**Finding a crystal with a given maximum zone-centre phonon frequency without LO shift among crystals of space group R3m**

We now ask which of 16 crystals of space group R3m has a maximum zone-centre phonon frequency without LO shift of 321 cm⁻¹, within 20 cm⁻¹, calculating the maximum zone-centre phonon frequency without LO shift for one candidate at a time with MACE-MPA-0+D3(BJ) in MACE.

For each candidate the mean atomic mass is already known, as the following table shows.

| candidate | mean atomic mass (u) |
|---|---|
| AgBiPI | 118.7 |
| KNbSe3 | 73.8 |
| AlGaIn3N5 | 51.1 |
| AgBiAsI | 129.7 |
| ZnCdTeSe | 96.1 |
| ScAlO3 | 24.0 |
| Sn4SeS7 | 64.9 |
| MgZn2CdO4 | 41.4 |
| Zn2Be3Cd2Te7 | 91.1 |
| Al5As3P2 | 42.2 |
| MoTeSe | 100.8 |
| MgScGaO4 | 29.0 |
| GaInTe2 | 109.9 |
| GaInSe2 | 85.6 |
| In5Sb2AsP2 | 95.4 |
| MnZnPCl | 46.7 |

Among crystals of space group R3m, a higher mean atomic mass has mostly gone together with a lower maximum zone-centre phonon frequency without LO shift in earlier results. We use this trend to decide which candidate to try next.

We start with GaInSe2, whose maximum zone-centre phonon frequency without LO shift comes out as 258 cm⁻¹. As the last result is too low, we pick KNbSe3, whose mean atomic mass of 73.8 u is lower, and find 220 cm⁻¹. The result for KNbSe3 moved away from the target, against the rule of thumb, so the mean atomic mass is evidently not all that counts. We nevertheless continue the search. To raise the result, a candidate with a lower mean atomic mass is selected: AlGaIn3N5 (51.1 u), giving 761 cm⁻¹. By a linear estimate from the last two results, the target should lie at a mean atomic mass of about 69.6 u. The candidate left that comes nearest is Sn4SeS7, with 64.9 u, and its result is 326 cm⁻¹. This crystal thus meets the target of 321 cm⁻¹ within the tolerance, and the search is complete after four runs.